Using the unnamed code with PBE+D3(BJ), we search for the isotropic strain at which the pressure of CdTe (rock salt) equals 1.8 GPa to within 0.4 GPa. Calculations can be run only at the settings -0.97, +0.82, +2.67, +3.04, +4.18 and +4.98 %.

We start with +4.98 % and obtain -5.5 GPa. The result is too low. Physics helps with the next choice here: compressing the lattice raises the pressure. Following this, we move to +4.18 %, which gives -4.9 GPa. That step helped, though not enough, so we continue to +3.04 %. The result there is -3.9 GPa.

The last step went the right way but not far enough, so we go further, to +0.82 %. This gives -1.3 GPa. Fitting a straight line to the last two points, we expect the target at roughly -1.83 %. The closest available choice, -0.97 %, yields 1.7 GPa. The result is within the tolerance of the target value, so no further runs are needed. In total the search took five runs.